Matching a target Fermi velocity in CoCu (Cmmm) through the pressure

Which pressure brings the Fermi velocity of CoCu (Cmmm) to 4.35 ×10⁵ m/s, give or take 0.01 ×10⁵ m/s? The calculations below, done with r2SCAN in VASP, settle it. The crystal structures had been relaxed with PBEsol before these calculations. Settings other than 0, 5, 10 and 20 GPa could not be run, so only those values are covered.

First try: 0 GPa, which gives 4.53 ×10⁵ m/s. With the first run at the end of the range already too high, the search could only move one way. Running 5 GPa gave 4.42 ×10⁵ m/s. Linearly, the last two runs point to about 8.2 GPa. I used 10 GPa, the nearest setting, and got 4.35 ×10⁵ m/s. With that, the target is met within tolerance and no further runs are needed.

If you want to check the numbers, every run is in the table below, in the order of the steps above.

| pressure (GPa) | mean Fermi velocity (×10⁵ m/s) |
|---|---|
| 0 | 4.53 |
| 5 | 4.42 |
| 10 | 4.35 |